Target: a minimum direct gap of 5.0 eV, within 0.1 eV, among 11 crystals that contain selenium. Candidates are run one by one with G0W0@LDA in ABINIT 10.8.3. All crystal structures had first been relaxed with PBEsol. Known mean atomic masses of the candidates:

```
candidate,mean atomic mass (u)
ZnCdSeS (P3m1),72
Cd2SeS (P-4m2),84
BeSe (NiAs type),44
ZnCd2Se3 (P3m1),88
HgPbSeS (P3m1),130
Cs2HgSe (Heusler),136
Zn3Te2Se (P3m1),88
Li2Se (antifluorite),31
ZrHfSe4 (P-4m2),98
MgPbSeS (P3m1),86
MgHgSe2 (P3m1),96
```

Guide for crystals that contain selenium, from earlier results: a higher mean atomic mass mostly comes with a smaller minimum direct gap.

The search starts with Zn3Te2Se, which gives 1.2 eV. That is too low, so a crystal with a lower mean atomic mass is next: Li2Se, at 31 u. It gives 5.0 eV. With this result the search is complete: this crystal meets 5.0 eV.